Using PBEsol in the unnamed plane-wave code, we search for the share of Zn replaced by Hg at which the lattice parameter a of ZnSe (wurtzite) equals 4.05 Å within 0.02 Å. Calculations can be run at 0, 25, 50, 75 and 100 % and at no other settings.

We start at 50 % and obtain 4.14 Å.

The value is too high. With one run the direction is unknown, so we try 100 %, which gives 4.34 Å.

A straight line through the last two runs reaches the target at about 28 %. The nearest available setting, 25 %, gives 4.05 Å.

This is within tolerance of the target, so the search ends.